Target density for TiSi2 (Fddd): search over strain along [010] under uniaxial stress

The aim is to find the strain along [010] under uniaxial stress at which TiSi2 (Fddd) has a density of 4.10 g/cm³, to within 0.01 g/cm³. Calculations use PBEsol in VASP. The setting can take the values -1, 0, +1 and +2 %, and runs at intermediate settings are not possible.

A first run at +1 % yields 4.14 g/cm³. Setting +2 % is tried next and gives 4.10 g/cm³. The choice follows from the last result being too high, since stretching a crystal usually lowers its density. This is within the tolerance, so the search stops here.